The question is at which biaxial strain in the (001) plane the band gap of YTaO4 (P2_1) reaches 3.013 eV, within 0.005 eV. I answered it with PBEsol calculations in Quantum ESPRESSO. Any run would have to use one of 0, +0.8, +1.6 and +2.4 %.

Starting at 0 %, I got 3.107 eV. My first run sat at the very end of the available settings. Its value came out too high. So the search can only move in one direction. I ran +0.8 % next. The result is 3.067 eV.

A linear estimate through the last two runs points to about +1.88 %. +1.6 % is the nearest setting available, and it gives 3.036 eV. Drawing a straight line through the last two points puts the target near +2.19 %. The nearest setting I can use is +2.4 %. It gives 3.013 eV. This one is within the tolerance. The search is finished.

For reference, this is the full list of runs in order.

| strain (%) | band gap (eV) |
|---|---|
| 0 | 3.107 |
| 0.8 | 3.067 |
| 1.6 | 3.036 |
| 2.4 | 3.013 |